Among 12 crystals that contain copper, we searched for one with a formation energy of -0.34 eV/atom, within 0.03 eV/atom, calculating one candidate at a time with VASP 6.6.1 at the r2SCAN+rVV10 level. Table entries below give the mean nearest-neighbour distance of each candidate as known from earlier calculations.

| candidate | structure | mean nearest-neighbour distance (Å) |
|---|---|---|
| CuCNO | Cm | 1.3745 |
| Al2Cu | I4/mmm | 2.5977 |
| CuSe | P4/nmm | 2.4124 |
| InCuSn | half-Heusler | 2.7388 |
| Ni2CuSn | Heusler | 2.5560 |
| CuAgSi4N6 | P-6m2 | 1.7403 |
| ZnCdCuO3 | P4mm | 2.0274 |
| CuPd2Sn | Heusler | 2.7074 |
| CdCu2 | I4/mmm | 2.5545 |
| ZrNi4Cu | F-43m | 2.4724 |
| TlCu7O4 | P2/m | 1.9002 |
| GaCuO2 | P4mm | 1.9771 |

In earlier results for crystals that contain copper, crystals with a larger mean nearest-neighbour distance mostly had a higher formation energy as well, which guides the selection here.

The first candidate is Ni2CuSn, with a calculated formation energy of -0.13 eV/atom. As the result is too high, ZrNi4Cu was taken next because of its smaller mean nearest-neighbour distance, 2.4724 Å, and it gives -0.35 eV/atom. Since this lies within the tolerance, this crystal is the one that was looked for, and two runs were needed in all.